Which of the crystals that contain hafnium has the wanted mean nearest-neighbour distance

Task: among 13 crystals that contain hafnium, identify one whose mean nearest-neighbour distance is 3.133 Å to within 0.040 Å. The mean nearest-neighbour distance is obtained with PET-OMAD-S calculations in UPET, one crystal at a time. For every candidate the mean atomic mass is known in advance:

| candidate | structure | mean atomic mass (u) |
|---|---|---|
| ZrHfPd2Si4 | Pm | 74 |
| HfTa3N4 | R-3m | 97 |
| ZrHfSiGe | Pmm2 | 93 |
| Hf2SiGe3N8 | Cm | 51 |
| HfS | WC type | 105 |
| ZrHf | WC type | 135 |
| Hf3NbO8 | Pmm2 | 63 |
| Hf2Ta5N7 | C2/m | 97 |
| HfNb3C4 | Pm-3m | 63 |
| HfTaPb2O6 | P4/mmm | 87 |
| ZrHf | Cmmm | 135 |
| HfGeN2 | P4/mmm | 70 |
| ZrHfNbN3 | Imm2 | 67 |

In earlier results for crystals that contain hafnium, the mean atomic mass and mean nearest-neighbour distance mostly rise together, a higher mean atomic mass going with a larger mean nearest-neighbour distance. This shapes the choice. Candidate 1 is Hf2Ta5N7, with a mean nearest-neighbour distance of 2.179 Å. Too low, so ZrHf (WC type) is tried next, with its higher mean atomic mass of 135 u. Result: 3.119 Å. That is close enough to the target, so this crystal is the answer.